I want to find which of 15 crystals that contain indium has a volume per atom of 15.54 Å³, within 0.60 Å³. I calculate the volume per atom for one candidate at a time with PBE in VASP. I list the known mean atomic mass of every candidate here:

| candidate | structure | mean atomic mass (u) |
|---|---|---|
| Ga3InP2 | P4mm | 64.3 |
| Ti2In | P4/mmm | 70.2 |
| AlIn3Sb4 | P-4m2 | 107.3 |
| InSb3 | P4/mmm | 120.0 |
| GaIn2P3 | P1 | 65.4 |
| In5Bi7Te5Se7 | P1 | 134.5 |
| In2SbSe3 | P4/mmm | 98.1 |
| InAs | I-4m2 | 94.9 |
| In3O | Cu3Au type | 90.1 |
| InP2 | I4_1/amd | 58.9 |
| In6O | P-31m | 100.7 |
| InO2 | P4_2/nnm | 48.9 |
| In3GeO2 | P4/mmm | 74.8 |
| In3Sb2As | I-4m2 | 110.5 |
| InRuS3 | R3m | 62.4 |

From what I have seen before for crystals that contain indium, the mean atomic mass and the volume per atom tend to rise together. I pick candidates on that basis.

The first candidate is In2SbSe3, and its volume per atom comes out as 47.64 Å³.

Above target. Next candidate: InO2, mean atomic mass 48.9 u, which is lower. It gives 15.76 Å³.

Close enough to 15.54 Å³. This is the one.